Strain along [001] under uniaxial stress as a control parameter for the band gap of Ba2HfTiO6 (Amm2)

We want to find the strain along [001] under uniaxial stress at which Ba2HfTiO6 (Amm2) has a band gap of 2.738 eV, to within 0.010 eV. The calculations are done with PW91 in SIESTA. In this protocol, the allowed settings are fixed to -2.4, -1.2, 0, +1.2 and +2.4 %. Intermediate settings cannot be run.

We start at 0 % and obtain 2.793 eV. The value is above the target. A single run does not show the direction, so we try +2.4 % next and obtain 2.864 eV. A straight line through the last two runs reaches the target at about −1.9 %. The nearest available setting is −2.4 %, which gives 2.651 eV. At −2.4 % and 0 % we are on opposite sides of the target, so −1.2 %, which lies between them, comes next. It yields 2.742 eV. The result is within the tolerance, which completes the search. In total we made four runs. An interpolation between the runs places the exact value of 2.738 eV at about −1.25 %.